The lattice parameter a of Al3Co2 (C2/m) should come to 8.5780 Å, within 0.0010 Å. Runs with PBEsol in VASP 6.6.1 search for the share of Co replaced by Fe that gives it. We can run at 0, 8.33, 16.67 and 25 % only.

At 0 %, the first run gives 8.5685 Å. The opening run took the outermost setting and fell short of the target. This leaves a single direction open. Moving to 16.67 % gives 8.5850 Å. The linear estimate from the last two runs is about 9.6 %, so the next run is at 8.33 %, the nearest setting: 8.5783 Å. The result is within tolerance, which ends the search after three runs.

Below are all runs from this page, in the order they were made.

| share replaced (%) | a (Å) |
|---|---|
| 0 | 8.5685 |
| 16.67 | 8.5850 |
| 8.33 | 8.5783 |